Search among crystals of four elements for a wanted formation energy

We searched 14 crystals of four elements for one with a formation energy of −2.020 eV/atom, within 0.100 eV/atom, calculating the formation energy of each candidate in turn with SevenNet-0 in SevenNet 0.13.0. The known mean atomic mass of each candidate is given below.

```
candidate           mean atomic mass (u)
CoNiCu4Sn2 (Amm2)                   76.2
SrCaHf2O6 (P4/mmm)                  58.1
CoPtRu2Si4 (Pm)                     71.1
AlGa2PN2 (I-4m2)                    37.6
Bi4AsTe4I (C2/m)                   154.8
CrFeCoGe (F-43m)                    59.9
VW3Si7Ge (Imm2)                     72.6
NaTi2BiO6 (I-42m)                   42.4
ZrVCN (P3m1)                        42.0
BaLaInO4 (I4mm)                     65.0
AlGaInAs3 (P3m1)                    72.7
ZrSnPb2O6 (P4mm)                    72.0
Ca2PH3O6 (P-62m)                    17.5
Sr2HfTiO6 (P4/mmm)                  49.8
```

Previous results for crystals of four elements pointed to a higher formation energy in those with a higher mean atomic mass, and this served as the guide for the search.

Bi4AsTe4I was taken first, and its formation energy came out at −0.226 eV/atom.

That was too high, so a crystal with a lower mean atomic mass came next: CoNiCu4Sn2, whose mean atomic mass was 76.2 u. It gave −0.021 eV/atom.

Against expectation from the rule of thumb, the value for CoNiCu4Sn2 moved away from the target, so other factors besides mean atomic mass played a part. The search was continued. With the result too high, we chose Ca2PH3O6, whose mean atomic mass of 17.5 u was lower. Its calculation gave −2.004 eV/atom.

That result matched −2.020 eV/atom within the tolerance, so the search stopped after three runs.